The task is to find the biaxial strain in the (001) plane that brings the volume per atom of ZrSi4GeN8 (I-4) to 10.71 Å³, within 0.01 Å³. Each run is an r2SCAN calculation in VASP. Runs are available only at -1.6, -0.8, 0, +0.8 and +1.6 %.

The starting point is 0 %. There the value is 10.75 Å³.

So far the value is too high. We know that stretching a crystal usually gives it more volume. The search therefore moves to -0.8 %. The result is 10.71 Å³.

The target was 10.71 Å³. This result lies within the tolerance, so we stop after two runs.